Finding the strain along [1-100] under uniaxial stress at which AlBN2 (P3m1) reaches a target band gap

Target: a band gap of 4.029 eV for AlBN2 (P3m1), with a tolerance of 0.010 eV. We vary the strain along [1-100] under uniaxial stress and calculate each case with PBEsol in Quantum ESPRESSO. The available runs are at -2.25, -1.5, -0.75 and 0 % only.

At 0 % the result is 4.057 eV. The first run used an end of the available range and gave a value above the target. Only settings on one side remain, so -0.75 % is run next. It gives 3.997 eV. So the search ends without a match. -0.75 % and 0 % are adjacent settings that bracket 4.029 eV, but neither is close enough. Of the two, 0 % is closer, giving 4.057 eV. A linear estimate puts the crossing at about -0.35 %.